# Finding the share of Se replaced by Te for a target mean nearest-neighbour distance in Cd4Se3S (Pmm2)

Calculations with Stillinger-Weber in LAMMPS 22 Jul 2025 are used to find a suitable share of Se replaced by Te for Cd4Se3S (Pmm2). The target is a mean nearest-neighbour distance of 2.6026 Å. The tolerance is 0.0050 Å. Runs are possible only at the following settings: 0, 33.3, 66.7 and 100 %.

The search starts at 100 %. The result is 2.6721 Å. The first run used the setting at one end of the range, and its value is too high. Only settings on one side of it remain. The next run uses 66.7 %. It gives 2.6367 Å.

Fitting a straight line to the last two runs gives an estimate of 35 %. The run is made at 33.3 %, the nearest available setting. The result is 2.6028 Å. The result is close enough to the target. The search finishes after three runs.

Each run of the workflow has one row in the table below. The rows keep the order of the runs.

<table>
<tr><th>share replaced (%)</th><th>mean nearest-neighbour distance (Å)</th></tr>
<tr><td>100</td><td>2.6721</td></tr>
<tr><td>66.7</td><td>2.6367</td></tr>
<tr><td>33.3</td><td>2.6028</td></tr>
</table>